We look for the biaxial strain in the (001) plane at which Li4ZrTiSi2O10 (P4mm) has an effective electron mass of 1.76 mₑ, within 0.01 mₑ. All runs use PBEsol in VASP 6.6.1. At present, runs can be done only at -2.4, -1.2, 0, +1.2 and +2.4 %.

Run 1 at -1.2 % gives 1.80 mₑ.

Too high. One point gives no direction, so the second run is at 0 %, giving 1.85 mₑ.

A linear estimate from the last two runs puts the target near -2.2 %. We run at -2.4 %, the closest available setting, and get 1.76 mₑ.

This is close enough to the target, and the search ends after three runs.

The table lists every run above in the order it was made.

```
strain (%)  electron mass (mₑ)
-1.2                      1.80
0                         1.85
-2.4                      1.76
```